The question is which of these 11 crystals of four elements has a volume per atom of 28.27 Å³, within 0.70 Å³. The volume per atom is calculated with PBEsol in VASP 6.6.1, one candidate at a time. Here is the mean atomic mass for all candidates, which was known beforehand.

```
candidate             mean atomic mass (u)
Zr2HfGeS8 (Pmm2)                     57.50
AlCd2AgO4 (P2/m)                     52.96
CaZn2CdO4 (Amm2)                     43.41
Cu2HgGeTe4 (Ama2)                   113.84
Cd4TeSeS2 (P3m1)                     90.04
BaSr2Ru3O9 (P4/mmm)                  50.65
TiNiW2Ge8 (Pm)                       87.94
Sr4Fe3MoO12 (P4/mmm)                 40.30
CoCuAgSn (Pmm2)                      87.26
Ba2TiRuO6 (P4/mmm)                   51.96
HfTi2SiO8 (Pmm2)                     35.86
```

For crystals of four elements, earlier results link a higher mean atomic mass to a larger volume per atom in most cases. This is used to pick the next candidate.

First up is CoCuAgSn. Its volume per atom comes out at 14.62 Å³. The last result lies below the target. Going to a higher mean atomic mass, the choice is Cu2HgGeTe4 with 113.84 u, giving 28.24 Å³. That is within the tolerance, so this crystal is the one being looked for.